## Search among crystals of space group C2 for a target minimum direct gap

We search 15 crystals of space group C2 for a minimum direct gap of 3.7 eV, within 0.2 eV. Each candidate is calculated in turn with r2SCAN in VASP.

Earlier calculations provide the volume per atom for all candidates. They are listed here.

```
candidate	volume per atom (Å³)
CdGe2SnO7	12.960
AlInCdTe2S2	29.668
Ga2In3As5	26.041
Si4Se7S	25.920
Sc2In2P3F3	20.354
Sc2In2N3F3	13.619
HfWO5	12.190
Zn2Cu4SiGeS8	18.216
Mg3Zn3In4N8	13.654
K2Hg3Ge2S8	26.588
Ge4PbO9	12.789
TaNb3Ga4O16	10.648
ScAl2In3N6	11.085
Sc2In2As3F3	21.951
LaScSi2O7	12.786
```

Among crystals of space group C2, earlier results link a larger volume per atom to a smaller minimum direct gap in most cases. We use this to choose.

The first candidate is HfWO5. Its minimum direct gap comes out at 2.9 eV.

The result falls short of the target. We move to TaNb3Ga4O16, with a smaller volume per atom of 10.648 Å³, and get 3.8 eV.

This crystal is the one that was looked for.